Value of the strain along [001] under uniaxial stress for a chosen mean nearest-neighbour distance in ZrCo2Si2 (I4/mmm)

Calculations with PBE in CP2K are used to find the strain along [001] under uniaxial stress that brings the mean nearest-neighbour distance of ZrCo2Si2 (I4/mmm) to 2.3707 Å, within 0.0008 Å. Calculations are available only at the following settings: -1.5, 0, +1.5 and +3 %.

A first run is made at 0 %. It gives 2.3727 Å. Because stretching a crystal usually moves its atoms apart and the value so far is too high, −1.5 % is the setting to try next. It gives 2.3689 Å. The search ends without a setting that meets the target. The settings −1.5 % and 0 % are adjacent, and their results enclose 2.3707 Å, yet both lie outside the tolerance. Of the two, −1.5 % comes closest with 2.3689 Å. Interpolating linearly gives about −0.8 %.